## How to screen crystals that contain aluminium for a target band gap

This search goes through 10 crystals that contain aluminium to find one with a band gap of 6.117 eV, within 0.300 eV. The band gap is calculated with GLLB-SC in GPAW, one candidate at a time. The structures used here were relaxed beforehand with a different method, PBE. The following table shows the mean atomic mass of each candidate, known in advance.

```
candidate    structure  mean atomic mass (u)
Al2O3              R-3                 20.39
Al2GaInAsP3       Pmm2                 50.79
CaAlF5            C2/c                 23.15
ScAl2N3             Cm                 23.49
AlGa3In2N6          Cm                 45.82
GaAlN2           P-4m2                 31.18
AlGa2P3           P3m1                 43.23
Sr2TaAlO6        Fm-3m                 47.92
Ga3AlN4             Pc                 36.52
Ga3AlN4           P3m1                 36.52
```

Earlier results for crystals that contain aluminium show that those with a higher mean atomic mass mostly have a smaller band gap. We can use this to guide the choice. First on the list is Ga3AlN4 (P3m1), which gives a band gap of 3.519 eV. This is too low, so a crystal with a lower mean atomic mass is taken next: GaAlN2, with 31.18 u. It gives 4.279 eV. Because the result is too low, we choose ScAl2N3, whose mean atomic mass of 23.49 u is lower. Its result is 5.854 eV. That does it: ScAl2N3 gives 5.854 eV, within range of 6.117 eV, after three runs.